## Matching a required formation energy across crystals that contain boron

Using PBE+D3(BJ) in the unnamed plane-wave code, we calculated the formation energy for one candidate at a time in order to find which of 12 crystals that contain boron reaches 0.56 eV/atom within 0.05 eV/atom.

The volume per atom of each candidate, as obtained in earlier calculations, appears in the table below.

```
candidate  structure  volume per atom (Å³)
GaB3P2N2        Imm2                14.234
AlB3P2N2        Imm2                14.043
AlB5SbN5          Cm                13.400
B5Sb3N8         P3m1                11.804
B7SbN8         P-6m2                10.688
InB3P2N2        Imm2                14.286
AlB3As2P2       Pmm2                17.904
AlB5As6         Amm2                18.536
BP              Fmm2                15.903
Al3B5N8         P3m1                 9.954
AlBN2           Imm2                 9.601
AlB3As4         Imm2                19.263
```

In previous work on crystals that contain boron, crystals with a larger volume per atom were found for the most part to have a higher formation energy. This observation informed the order in which candidates were examined. The first candidate, AlB5SbN5, gave a formation energy of -0.77 eV/atom. With the result below the target, the search moved to AlB3As4, whose volume per atom is larger at 19.263 Å³, and obtained 0.56 eV/atom. This crystal thus satisfies the target of 0.56 eV/atom and concludes the search.